# The number of layers at which CdH2O2 (P-3m1) has the wanted ionisation energy

Which number of layers puts the ionisation energy of CdH2O2 (P-3m1) at 4.527 eV, within 0.007 eV? Calculations with r2SCAN+D3(BJ) in GPAW settle it. Runs are only available at 1, 2, 3 and 4 layers.

First run at 4 layers, result 4.506 eV.

The value from the first run, at the edge of the available settings, is too low. That leaves one direction only, and 3 layers gives 4.524 eV. This is within the tolerance, and the search is done.